Identifying a crystal with the required density from among crystals of space group P3_121 that contain oxygen

Which of 13 crystals of space group P3_121 that contain oxygen has a density of 5.41 g/cm³, within 0.10 g/cm³? Candidates are calculated one by one, using PBEsol in VASP. Each candidate's mean atomic mass is known in advance, as shown here.

| candidate | mean atomic mass (u) |
|---|---|
| BaZnO2 | 58.7 |
| GaAsO4 | 34.8 |
| TiO2 | 26.6 |
| AlPO4 | 20.3 |
| SiO2 | 20.0 |
| InNO4 | 32.1 |
| Li2SiPbO4 | 39.1 |
| BaCoO2 | 57.1 |
| Al2O3 | 20.4 |
| InPO4 | 35.0 |
| AlBiO4 | 50.0 |
| ZrO2 | 41.1 |
| BaHgO2 | 92.5 |

The selection draws on earlier results for crystals of space group P3_121 that contain oxygen, in which a higher mean atomic mass has mostly been accompanied by a higher density.

The first calculation, for Al2O3, yields 2.77 g/cm³.

Next comes AlBiO4, chosen for its higher mean atomic mass of 50.0 u because the last result was too low, and it yields 5.42 g/cm³.

The result lies within tolerance of the target of 5.41 g/cm³, so the search closes with this crystal.